## Finding the biaxial strain in the (001) plane that gives InP (zinc blende) a chosen minimum optical phonon frequency

We want the biaxial strain in the (001) plane at which InP (zinc blende) has a minimum optical phonon frequency of 300.5 cm⁻¹, give or take 1.0 cm⁻¹, and find it with PBE+D3(BJ) in CP2K 2026.2. Only the settings -3, -1.5, +1.5 and +3 % are available for runs.

A first calculation at +1.5 % yields 288.7 cm⁻¹. Too low, then, and with one run there is no telling which direction helps. A run at −1.5 % follows and yields 299.9 cm⁻¹. The result lies within the tolerance, which ends the search after two runs.